Screening of crystals of space group R32 that contain oxygen for a given band gap

Among 13 crystals of space group R32 that contain oxygen, we searched for one with a band gap of 2.30 eV to within 0.10 eV. Each candidate was calculated in turn with PBE as implemented in GPAW 26.7.0.

The following table reports, for each candidate, the formation energy obtained in earlier calculations.

```
candidate  formation energy (eV/atom)
Ca2SiCO6                      −2.4566
FeNiO3                        −0.9866
CaZrFe2O6                     −2.1160
NaLiTa2O6                     −2.6339
Sc2NbPbO6                     −2.4685
SrSc2TiO6                     −3.0717
LaCr2BO6                      −2.0927
CrBiO3                        −1.3854
ZrAl2PbO6                     −2.4931
BaSc2HfO6                     −3.1418
SrNbAl2O6                     −2.5734
LaCo2BO6                      −1.5782
SrTiAl2O6                     −2.7476
```

For crystals of space group R32 that contain oxygen, earlier results indicate that the band gap is mostly smaller where the formation energy is higher. The choice of candidates follows this trend.

The first candidate was BaSc2HfO6, with a band gap of 2.78 eV.

The last result exceeded the target. We therefore moved to a higher formation energy and calculated SrTiAl2O6 (−2.7476 eV/atom), obtaining 1.87 eV.

From the last two results, a linear estimate puts the target at a formation energy of roughly −2.9339 eV/atom. Among those left, SrSc2TiO6 is nearest with −3.0717 eV/atom. It yielded 2.24 eV.

The target was reached with SrSc2TiO6, at 2.24 eV.